The search seeks, among 11 films that contain cadmium, one with an ionisation energy of 5.994 eV to within 0.050 eV, calculating each candidate in turn with PBE in SIESTA 5.4.2.

For each candidate, the band gap from earlier calculations is as follows.

\begin{tabular}{lrrr}
\hline
candidate & crystal structure & film & band gap (eV) \\
\hline
Mg4CdS5(11-20) & R3m & 4.1 Å & 3.4 \\
Mg3CdO4(010) & Cm & 5.1 Å & 1.9 \\
CdS(11-20) & wurtzite & 6.3 Å & 2.2 \\
Zn3Cd2Te2S3(11-20) & R3m & 4.2 Å & 2.7 \\
Cd2SeS(11-20) & R-3m & 7.9 Å & 0.3 \\
SrZnCdP2(0001) & – & 15 Å, Zn at the surface & 0.6 \\
CdHg2Te2S(11-20) & P3m1 & 9.1 Å & 1.1 \\
V2Cd2O7(110) & C2/m & 16.6 Å & 2.5 \\
MgZnCd2Te4(010) & Cm & 6.9 Å & 1.9 \\
MgZn3CdGeO6(10-10) & – & 10 Å, Ge at the surface & 1.5 \\
MgZn2CdS4(11-20) & P3m1 & 4.0 Å & 3.2 \\
\hline
\end{tabular}

Earlier results for films that contain cadmium show that those with a larger band gap mostly have a higher ionisation energy, which guides the choice of candidates.

The first candidate, MgZn3CdGeO6(10-10), gives an ionisation energy of 5.479 eV.

To raise the result, CdS(11-20), with a larger band gap of 2.2 eV, is calculated next: 5.974 eV.

This meets the target of 5.994 eV within the tolerance, so the crystal is the one looked for.